The question was at which pressure the change in volume per atom of TiSiC2 (P3m1) would be -3.78 %, with a tolerance of 0.30 %. It was answered by runs with PBE in VASP. Only the settings 3, 6, 9 and 12 GPa were open to calculation.

At 9 GPa, the starting point, the result was -4.44 %.
The result was too low, and by itself it could not show the direction to take. A run at 6 GPa followed and gave -3.06 %.
The results for the neighbouring settings 6 GPa and 9 GPa lay on either side of -3.78 %, and both were outside the tolerance. The closest was -4.44 %, obtained with 9 GPa. Interpolating linearly between the two results gave about 7.6 GPa for the target.